Among 9 crystals of space group Cm that contain oxygen, one with a Young's modulus of 278.8 GPa is sought, within 6.0 GPa. The Young's modulus comes from PET-MAD-S 1.6 runs in UPET, one candidate after the other. From earlier calculations, the volume per atom is known for every candidate:

\begin{tabular}{lr}
\hline
candidate & volume per atom (Å³) \\
\hline
Al2WSnO8 & 11.817 \\
HfMoO5 & 14.364 \\
TaNbW2S5O3 & 15.973 \\
MgZnO2 & 11.795 \\
Ti2WMoO8 & 12.207 \\
TaWO3 & 11.136 \\
Ti2RuWO8 & 12.133 \\
Ta2NbWO6 & 11.301 \\
TaNbO3 & 11.485 \\
\hline
\end{tabular}

In earlier results for crystals of space group Cm that contain oxygen, volume per atom and Young's modulus mostly move in opposite directions. A candidate with a larger volume per atom is therefore expected to have a lower Young's modulus.

First: TaNbW2S5O3. Result: 184.0 GPa. Since the value is too low, HfMoO5 is tried next for its smaller volume per atom of 14.364 Å³. It gives 104.2 GPa. Contrary to the guide, HfMoO5 moves the result away from the target. Other factors besides the volume per atom matter here. The search continues. Since the value is too low, TaWO3 is tried next for its smaller volume per atom of 11.136 Å³. It gives 289.3 GPa. A linear estimate from the last two results gives a volume per atom of about 11.319 Å³. The closest remaining candidate is Ta2NbWO6, with 11.301 Å³. It gives 275.9 GPa. A match. Search finished after four runs.